For BaSr2Hf4PbO12 (I4/mmm), I searched for the biaxial strain in the (001) plane that gives a mean nearest-neighbour distance of 2.2438 Å within 0.0006 Å, using PET-OMat-S in UPET. Only -0.5, 0, +0.5 and +1 % can be run, and nothing in between.

At 0 % the result is 2.2402 Å.

Current result: too low. Stretching a crystal usually moves its atoms apart, so the correction points one way, and +0.5 % is the next run. It gives 2.2441 Å. That is within the tolerance of the target, so the search stops here after two runs.